The following question is considered: at which share of Ba replaced by Ca is a formation energy of -0.450 eV/atom obtained for Ba6NaLiN2 (P-6m2), within 0.009 eV/atom? It is answered by calculations with PBEsol in VASP. The settings open to calculation are restricted to 0, 16.7, 66.7, 83.3 and 100 %.

A first calculation is made at 66.7 %, giving -0.416 eV/atom. The value obtained is too high. To establish which way to go, a further run is carried out at 0 %, which yields -0.309 eV/atom. From a straight line through the two most recent results, the target is expected at about 88 %. At 83.3 %, the closest setting available, -0.446 eV/atom is obtained. Since this falls within the tolerance, the search is complete, three runs having been made.